We want the share of Hf replaced by Sn at which HfO2 (P4_2/nmc) has a lattice parameter c of 5.4571 Å, to within 0.0100 Å. The runs below use PBE in the unnamed plane-wave code. Keep in mind that the calculations are available at 0, 25, 50, 75 and 100 % and at no other settings.

Starting at 50 %, we obtain 5.3463 Å. Too low. One run is not enough to know which way to go, so the next run is at 75 %. It gives 5.4512 Å. That meets the target within the tolerance, which ends the search after two runs.